## Choosing the biaxial strain in the (001) plane for a set Fermi velocity in CoNiPtW (Pmmm)

The question is which biaxial strain in the (001) plane brings the Fermi velocity of CoNiPtW (Pmmm) to 2.21 ×10⁵ m/s within 0.01 ×10⁵ m/s. It is answered by runs with PBEsol in VASP 6.6.1. Results can be obtained at -0.8, 0, +0.8 and +1.6 % only.

The search starts at 0 %. The result is 2.24 ×10⁵ m/s. The result is too high, and one run cannot show the direction. So the next run is at -0.8 %, which gives 2.28 ×10⁵ m/s. The linear estimate from the last two runs is about +0.60 %. The next run uses the nearest available setting, +0.8 %, and gives 2.21 ×10⁵ m/s. This lies within the tolerance. The search ends after three runs.

Below is every run from this search, earliest first.

```
strain (%)  mean Fermi velocity (×10⁵ m/s)
0                                     2.24
-0.8                                  2.28
0.8                                   2.21
```